We look for the biaxial strain in the (001) plane that brings the volume per atom of CoCuTe3 (C2/m) to 21.68 Å³, within 0.03 Å³, calculating each setting with rev-vdW-DF2 in VASP. The settings available for the runs are -2, -1, 0, +1 and +2 %, and no others.

The search opens with a run at 0 %, which gives 22.02 Å³.

The current value is too high. From physics, stretching a crystal usually gives it more volume. That points us to -1 %, and the run gives 21.84 Å³.

From the last two runs, a linear estimate points to -1.9 %. Rounding to the nearest available setting, we run at -2 % and obtain 21.67 Å³.

The result matches the target within the tolerance, so we stop here.